At which share of Tl replaced by Ga does the volume per atom of TlS (I4/mcm) reach 25.29 Å³, within 0.30 Å³? We answer this with r2SCAN calculations in VASP. The choice is restricted to the settings 0, 25, 50, 75 and 100 %, since runs are possible at these values only.

Our first run is at 50 % and gives 24.15 Å³. This is too low, and a single run does not show which way to go, so a second run follows at 100 %. It gives 21.17 Å³. A linear estimate through the two most recent results points to about 31 %. At 25 %, the nearest setting available, we get 25.46 Å³. This is close enough to the target of 25.29 Å³, within the tolerance, and the search ends after three runs.